**Tuning the mean nearest-neighbour distance of NiCu4PdSn2 (Pmm2) by biaxial strain in the (001) plane**

This memo records a search for the biaxial strain in the (001) plane at which NiCu4PdSn2 (Pmm2) reaches a mean nearest-neighbour distance of 2.600 Å, give or take 0.003 Å. All runs use r2SCAN in VASP. My runs are limited to -3, -2, -1 and 0 %.

At -2 % the result is 2.579 Å. The value so far is too low. Since stretching a crystal usually moves its atoms apart, I moved to 0 %, which gave 2.617 Å. From the last two runs, a linear estimate points to about -0.9 %, so I chose -1 % as the nearest available setting. It gives 2.600 Å. This is close enough to the target of 2.600 Å, and the search ends after three runs.